Task: determine the share of P replaced by Sb for which the lattice parameter c of ZnGeP2 (I-42d) equals 11.059 Å to within 0.070 Å, using HSE06 calculations in VASP 6.6.1. The runs are restricted to 0, 25, 50, 75 and 100 %, and no other settings are available.

Starting at 100 %, the calculation gives 12.167 Å.

The first run, at the outermost setting, gave a value that is too high. With that, the search can only move in one direction. Next comes 50 %, with a result of 11.515 Å.

A straight line through the two latest results meets the target near 15 %, so the next run is at 25 %: 11.063 Å.

That lies within the tolerance, and the search is complete after three runs.